Among 11 crystals that contain tin, we look for one with a mean nearest-neighbour distance of 1.919 Å within 0.040 Å, calculating candidates one at a time with r2SCAN in VASP.

For all candidates, the mean atomic mass is known beforehand and listed below.

```
candidate   structure  mean atomic mass (u)
Si2Sn2Pb          R3m                 100.2
In2Cu3Sn         Amm2                  89.8
In3Cu3Sn2        P4mm                  96.6
Sn4Se3S        P4/mmm                  93.0
ZrTi2SnS8        C2/m                  46.8
TiSnO4           Pnc2                  38.4
Si5Ge6Sn           Cm                  57.9
MgSiGeSnN4         Cm                  37.5
SiGe3Sn4         P3m1                  90.1
InNi3Pd3Sn       Pmm2                  91.1
Hf2SiSnO8        Imm2                  52.6
```

Since earlier results for crystals that contain tin show that a higher mean atomic mass mostly goes with a larger mean nearest-neighbour distance, the choice follows this trend.

1. First, ZrTi2SnS8 is calculated, giving 2.469 Å.
2. This is too high, so a crystal with a lower mean atomic mass follows: MgSiGeSnN4 (37.5 u), which gives 1.846 Å.
3. A straight line through the last two points gives a mean atomic mass of about 38.6 u. We take TiSnO4, whose mean atomic mass of 38.4 u is nearest among those left, and obtain 1.919 Å.

This result is within tolerance of the target, so this is the crystal sought.